**Finding the pressure that gives HfWO5 (Pmn2_1) a chosen volume per atom**

The task is to find the pressure at which HfWO5 (Pmn2_1) has a volume per atom of 13.866 Å³, to within 0.060 Å³. The calculations use PBE in VASP. Only the following settings are available for runs: 0, 4, 8 and 16 GPa.

We begin at 0 GPa and obtain 14.527 Å³. Our current result is too high. We know that pressure lowers the volume per atom, and this tells us to move to 4 GPa. There the value is 14.186 Å³. The linear estimate from the last two runs is about 7.8 GPa. The nearest setting we can use is 8 GPa, and it yields 13.886 Å³. The value falls within the tolerance, so no further runs are needed. In all, the search took three runs.